### Searching crystals that contain aluminium for a given formation energy

This section searches 16 crystals that contain aluminium for a formation energy of -0.77 eV/atom, with a tolerance of 0.03 eV/atom. The calculations use MACE-MPA-0 in MACE and proceed candidate by candidate.

The volume per atom of each candidate has been calculated before. The table that follows reports these results.

| candidate | volume per atom (Å³) |
|---|---|
| AlGaIn2As4 (Pmm2) | 26.56 |
| AlGa5N6 (P31m) | 11.52 |
| GaAlSb2 (R3m) | 29.87 |
| Al2Ga2Sb3As (Pm) | 28.33 |
| AlCo2Cu (P-6m2) | 11.74 |
| Al3CoNiCu (Pm) | 12.17 |
| Al6As3P2N (P3m1) | 20.33 |
| Al2Ga2SbP3 (Pm) | 22.69 |
| Mg2AlIn3O8 (R-3m) | 12.32 |
| Al2NiCuRu2 (P4mm) | 12.91 |
| AlGa2InBi2As2 (Pm) | 29.86 |
| ScAlGa2N4 (Cmm2) | 9.93 |
| Al8InPb3 (P-3m1) | 22.25 |
| LaAl2 (Cmmm) | 23.46 |
| ScAlIn2N4 (P2/m) | 11.53 |
| ScAlAs2 (I4_1/amd) | 19.81 |

The choice is guided by a trend seen in earlier results for crystals that contain aluminium. In these, the formation energy is mostly higher where the volume per atom is larger.

The first candidate is AlGaIn2As4. Its formation energy comes out as -0.31 eV/atom.

The result exceeds the target. We therefore turn to Al6As3P2N, whose volume per atom of 20.33 Å³ is smaller. Its value is -0.52 eV/atom.

The last two results define a straight line. It reaches the target at a volume per atom of roughly 12.91 Å³, so Al2NiCuRu2, at 12.91 Å³, is next. Its value is -0.34 eV/atom.

With Al2NiCuRu2, the search moves away from the target. The volume per atom clearly does not account for everything. We proceed nonetheless. The next candidate, ScAlGa2N4, has a smaller volume per atom of 9.93 Å³, since the last result was too high. It gives -0.76 eV/atom.

The result falls within the tolerance around the target. This crystal is therefore the one looked for, found after four runs.